**Finding the pressure that gives NiHg4 (Im-3m) a chosen volume per atom**

The question is at which pressure the volume per atom of NiHg4 (Im-3m) reaches 21.835 Å³, within 0.080 Å³. Calculations with r2SCAN in VASP answer it. Runs are available only at the following settings: 0, 1.5, 3, 4.5 and 6 GPa.

Starting at 0 GPa gives a value of 22.680 Å³. The result up to now is too high. The relevant fact is that pressure lowers the volume per atom. This points toward 3 GPa. At 3 GPa the value is 21.792 Å³. The tolerance is met. The search is complete after two runs.